# The share of In replaced by Sc at which In2O3 (Pbcn) has the wanted band gap

Which share of In replaced by Sc puts the band gap of In2O3 (Pbcn) at 1.493 eV, within 0.100 eV? Calculations with r2SCAN in GPAW settle it. Runs are only available at 0, 25, 50 and 75 %.

The first run, at 50 %, gives 3.295 eV. Too high. With one point the direction is unclear, so a second run at 0 % gives 1.547 eV. This is within the tolerance, and the search is done.